## Matching a wanted minimum direct gap within a set of crystals of space group Cm

Among 12 crystals of space group Cm, one with a minimum direct gap of 1.37 eV, within 0.03 eV, is sought. Calculations with PBE in CP2K 2026.2 are run one candidate at a time. These calculations start from structures relaxed with a different method, PBE+D3(BJ).

All candidates have a known mean atomic mass. The table gives these values.

\begin{tabular}{lr}
\hline
candidate & mean atomic mass (u) \\
\hline
W2MoTeS5 & 83.50 \\
W2MoSe2S4 & 83.31 \\
Hf4PtSe2S8 & 88.23 \\
W4Te3Se5 & 126.08 \\
WMo2S6 & 63.12 \\
HfW2Se2S4 & 92.48 \\
WMoSeS3 & 75.82 \\
WSeS & 98.29 \\
W3MoSe3S5 & 87.06 \\
W4Se7S & 110.02 \\
W2SeS3 & 90.47 \\
Ta2BiPS4O4 & 66.17 \\
\hline
\end{tabular}

Among crystals of space group Cm, a higher mean atomic mass mostly goes with a smaller minimum direct gap. This follows from earlier results and guides the search.

The search begins with W2SeS3. Its minimum direct gap is 1.52 eV.

Too high. A crystal with a higher mean atomic mass is next. WSeS has 98.29 u and gives 1.38 eV.

This crystal is the one we looked for. The search ends here.